Finding the biaxial strain in the (11-20) plane that gives Zn3HgTe4 (P3m1) a chosen volume per atom

The question is at which biaxial strain in the (11-20) plane the volume per atom of Zn3HgTe4 (P3m1) reaches 29.1 Å³, within 0.1 Å³. Calculations with PBEsol in Quantum ESPRESSO answer it. Only the settings -1.5, 0, +1.5 and +3 % are available for runs.

Starting at 0 % gives a value of 29.6 Å³.

The result up to now is too high. The relevant fact is that stretching a crystal usually gives it more volume. This points toward -1.5 %. At -1.5 % the value is 29.1 Å³. This lies within the tolerance, and the search ends.